Goal: find among 12 crystals with the wurtzite structure a crystal whose volume per atom is 29.5 Å³, within 0.9 Å³. Each candidate was calculated separately with MS2 in VASP 6.6.1. The mean atomic mass was already known for every candidate and is listed below.

\begin{tabular}{lr}
\hline
candidate & mean atomic mass (u) \\
\hline
InN & 64.4 \\
BP & 20.9 \\
TaN & 97.5 \\
BiSb & 165.4 \\
InSb & 118.3 \\
InP & 72.9 \\
CdS & 72.2 \\
NbN & 53.5 \\
CdO & 64.2 \\
GaN & 41.9 \\
CdTe & 120.0 \\
MgTe & 76.0 \\
\hline
\end{tabular}

Earlier results had shown that, for crystals with the wurtzite structure, the mean atomic mass and volume per atom mostly rise together, a higher mean atomic mass going with a larger volume per atom. This informed the choice. The search began with MgTe. Its volume per atom was 33.7 Å³. This was too high, so a crystal with a lower mean atomic mass came next: CdO, whose mean atomic mass is 64.2 u. It gave 16.5 Å³. The last two results, on a straight line, pointed to a mean atomic mass of about 73.1 u. Among those left, InP (72.9 u) was nearest. Its result was 25.7 Å³. After three runs, the search was stopped. The earlier results and the search rule pointed to a mean atomic mass between 72.9 u and 76.0 u for a target of 29.5 Å³. No untried candidate lay in that interval, and the nearest value found was 25.7 Å³, for InP.